Finding a target elastic constant C12 among elemental crystals

The goal is an elastic constant C12 of 149.6 GPa, with a tolerance of 10.0 GPa. We go through 8 elemental crystals one at a time and calculate the elastic constant C12 with SevenNet-l3i5 in SevenNet. Earlier calculations give the volume per atom of each candidate, as listed below.

```
candidate  structure  volume per atom (Å³)
Ca            I4/mmm                  41.8
Ge           diamond                  23.8
W                bcc                  16.2
Te             Pm-3m                  32.7
Li               bcc                  20.1
Pd               hcp                  15.5
C            diamond                   5.7
Sr               bcc                  51.6
```

The search draws on earlier results for elemental crystals, which show that a larger volume per atom mostly comes with a lower elastic constant C12.

For the first candidate, Ca, the calculation yields an elastic constant C12 of 20.5 GPa. To bring the result up toward the target, we choose a smaller volume per atom: Ge with 23.8 Å³, giving 43.9 GPa. Since the value is too low, the next choice is C, with a smaller volume per atom of 5.7 Å³. The calculation returns 271.4 GPa. A linear estimate from the last two results points to a volume per atom near 15.4 Å³. The closest remaining candidate is Pd, at 15.5 Å³, and it yields 145.6 GPa. This meets the target of 149.6 GPa, and the search stops after four runs.